At which biaxial strain in the (001) plane does the in-plane stress of Sc2AlN3 (Immm) reach 10.651 GPa, within 1.000 GPa? I answer this question with calculations using r2SCAN+rVV10 in VASP. The available data are limited to the settings -3, -1.5, +1.5 and +3 %.

A first calculation at -1.5 % yields -8.276 GPa. The value so far is too low. Since more stretching needs more tensile stress, I move to +3 %, which gives 14.312 GPa. The target thus lies between the results at -1.5 % and +3 %, so I tried +1.5 %, which lies between them. It gives 7.525 GPa. I have to conclude that none of the available settings is within the tolerance. The results for the neighbours +1.5 % and +3 % bracket the target of 10.651 GPa. Of these, +1.5 % comes closest, giving 7.525 GPa. A straight line through the two results would meet the target at roughly +2.2 %.